Task: find the biaxial strain in the (001) plane at which the mean nearest-neighbour distance of SiSn3C4 (P-43m) reached 2.0240 Å, within 0.0020 Å. Calculations were run with PBE in VASP. The runs were limited to -2.4, -1.2, 0, +1.2 and +2.4 %. No other settings were possible.

A first calculation at +2.4 % gave 2.0532 Å. Result too high. Because stretching a crystal usually moves its atoms apart, the search moved to +1.2 %, which returned 2.0437 Å. Fitting a straight line to the last two runs gave about -1.3 %. The closest setting on hand, -1.2 %, was run next and gave 2.0245 Å. The result lay within the tolerance, so the search stopped there.

The table below records every run, in the order in which it was carried out.

| strain (%) | mean nearest-neighbour distance (Å) |
|---|---|
| 2.4 | 2.0532 |
| 1.2 | 2.0437 |
| -1.2 | 2.0245 |